At which strain along [11-20] under uniaxial stress does the volume per atom of BeTe (wurtzite) reach 22.66 Å³, within 0.02 Å³? This section answers the question with SCAN calculations in VASP 6.6.1. Keep in mind that the settings are fixed in advance. Only -0.75, 0, +0.75 and +1.5 % can be used.

The search begins with a run at 0 %, which gives 22.45 Å³.

To correct a value that is too low, we use the fact that stretching a crystal usually gives it more volume. This leads to +0.75 %, and the run gives 22.56 Å³.

Following a straight line through the last two points, the target should lie near +1.43 %. So the next run is at +1.5 %, the closest setting, and gives 22.66 Å³.

That is close enough to 22.66 Å³, and no further runs are needed.